At what biaxial strain in its plane does Bi2TeSe2 (single layer) reach a band gap of 1.24 eV, to within 0.01 eV? Calculations with PBE in VASP can settle this. You can't pick an arbitrary value here. Runs are possible only at -2, -1, 0, +1 and +2 %.

A first calculation at −1 % comes out at 1.17 eV. Too low, but a single run doesn't show the trend. A second run at 0 % gives 1.10 eV.

Fitting a straight line to the last two runs suggests −2.0 %. The closest setting on offer is −2 %, and the result is 1.23 eV. That meets the target within the tolerance, and the search ends here.